Among 13 films with (110) faces, we looked for one with an electron affinity of 3.3 eV, allowing 0.1 eV, and evaluated the candidates one by one with LDA in CP2K 2026.2. We took structures that had already been relaxed with PBE.

Earlier calculations give the band gap of each candidate, listed below.

| candidate | crystal structure | film | band gap (eV) |
|---|---|---|---|
| BN(110) | zinc blende | 12.8 Å | 2.415 |
| ZnO(110) | zinc blende | 9.8 Å | 1.106 |
| CsRbGeF6(110) | F-43m | 6.4 Å | 5.874 |
| YN(110) | rock salt | 3.5 Å | 0.898 |
| Cs2CaZnBr6(110) | Fm-3m | 15.7 Å | 2.494 |
| ZrGeTe4(110) | Cmc2_1 | 7.7 Å | 0.391 |
| LaOF(110) | half-Heusler | 6.1 Å | 3.492 |
| Na4H3F(110) | P4/mmm | 4.8 Å | 3.158 |
| In2SbP(110) | – | 8 Å, Sb at the surface | 0.534 |
| BAs(110) | zinc blende | 20.4 Å | 0.359 |
| InP(110) | – | 8 Å, P at the surface | 1.099 |
| Cs2HgO2(110) | I4/mmm | 9.6 Å | 1.939 |
| K2MgMnF6(110) | C2/m | 9.3 Å | 2.193 |

The choice is guided by earlier results for films with (110) faces, in which a larger band gap mostly came with a smaller electron affinity.

A first calculation for LaOF(110) yields an electron affinity of 1.2 eV. This is too low, so we turned to a crystal with a smaller band gap: ZnO(110), whose band gap is 1.106 eV, gives 5.3 eV. Joining the last two results by a straight line suggests a band gap of roughly 2.270 eV. The closest remaining candidate is K2MgMnF6(110), at 2.193 eV, which yields 1.8 eV. A straight line through the last two results puts the target at a band gap of about 1.727 eV. Of the remaining candidates, Cs2HgO2(110) (1.939 eV) comes nearest, and it gives 1.9 eV. Taken together, the results so far and the rule guiding the search place the wanted crystal at a band gap between 1.106 eV and 1.939 eV, but none of the remaining untried candidates falls in that range. The closest result was that of Cs2HgO2(110), at 1.9 eV, so the search ends here after four runs without a match.